Screening crystals that contain titanium for a target formation energy

Target: a formation energy of -2.3629 eV/atom within 0.1000 eV/atom, among 12 crystals that contain titanium. Each candidate is calculated in turn with SevenNet-l3i5 in SevenNet. Values of mean nearest-neighbour distance for the candidates, taken from earlier calculations:

```json
[
  {"candidate": "Ti3NbN4", "structure": "Pm-3m", "mean nearest-neighbour distance (Å)": 2.16},
  {"candidate": "Ba3ZrTi2O9", "structure": "P4mm", "mean nearest-neighbour distance (Å)": 2.17},
  {"candidate": "TiSnN2", "structure": "R-3m", "mean nearest-neighbour distance (Å)": 2.23},
  {"candidate": "Ti2CrN3", "structure": "Immm", "mean nearest-neighbour distance (Å)": 2.08},
  {"candidate": "HfTiNb2O8", "structure": "Cmm2", "mean nearest-neighbour distance (Å)": 2.04},
  {"candidate": "TiCo6Ge6", "structure": "P6/mmm", "mean nearest-neighbour distance (Å)": 2.44},
  {"candidate": "TiGaCu6", "structure": "P4/mmm", "mean nearest-neighbour distance (Å)": 2.59},
  {"candidate": "CsTiCl3", "structure": "cubic perovskite", "mean nearest-neighbour distance (Å)": 2.75},
  {"candidate": "Ti3Nb3Al2C4", "structure": "P3m1", "mean nearest-neighbour distance (Å)": 2.27},
  {"candidate": "TiSiO4", "structure": "P6_3mc", "mean nearest-neighbour distance (Å)": 1.66},
  {"candidate": "Li4TiS3O", "structure": "Cmc2_1", "mean nearest-neighbour distance (Å)": 2.09},
  {"candidate": "Ba3ZrTi2O9", "structure": "P-3m1", "mean nearest-neighbour distance (Å)": 2.19}
]
```

For crystals that contain titanium, earlier results link a larger mean nearest-neighbour distance mostly to a higher formation energy. The search uses this to choose candidates. The search starts with Ti2CrN3, whose formation energy comes out as -1.2944 eV/atom. This is too high, so a crystal with a smaller mean nearest-neighbour distance comes next: TiSiO4, with 1.66 Å. It gives -2.9056 eV/atom. To bring the value up, HfTiNb2O8 with a larger mean nearest-neighbour distance (2.04 Å) is calculated next: -2.8118 eV/atom. Search ended without a match after three runs. From the results and the search rule, the wanted crystal should have a mean nearest-neighbour distance between 2.04 Å and 2.08 Å, but no untried candidate falls in that range. Closest result: HfTiNb2O8, at -2.8118 eV/atom.